# Searching among crystals of space group P4/mmm that contain iridium for a target bulk modulus

Calculations with SevenNet-0 in SevenNet are used to identify which of 10 crystals of space group P4/mmm that contain iridium has a bulk modulus of 215.8 GPa, to within 4.0 GPa. They are done one candidate at a time.

The following table gives the formation energy of the candidates, as obtained in earlier calculations.

<table>
<tr><th>candidate</th><th>formation energy (eV/atom)</th></tr>
<tr><td>TaRhIr2</td><td>-0.683</td></tr>
<tr><td>Al2CuIrRu2</td><td>-0.372</td></tr>
<tr><td>Ti2Ta2NbIr5</td><td>-0.676</td></tr>
<tr><td>Sr2IrSnO6</td><td>-1.868</td></tr>
<tr><td>Ca2IrSnO6</td><td>-1.766</td></tr>
<tr><td>MnAl2Ir</td><td>-0.648</td></tr>
<tr><td>Sr2ZrIrO6</td><td>-2.390</td></tr>
<tr><td>Al2CuIr</td><td>-0.644</td></tr>
<tr><td>TaCo2Ir</td><td>-0.352</td></tr>
<tr><td>Al2RhIr</td><td>-1.020</td></tr>
</table>

For crystals of space group P4/mmm that contain iridium, earlier results indicate that a higher formation energy mostly goes with a higher bulk modulus, and the choice of candidates is guided by this.

Starting with Sr2IrSnO6, the bulk modulus is found to be 145.0 GPa. This is too low, so a crystal with a higher formation energy is chosen next: Al2RhIr, with a formation energy of -1.020 eV/atom. It gives 218.2 GPa. With this value the target of 215.8 GPa is met within the tolerance, and this crystal is taken as the one sought.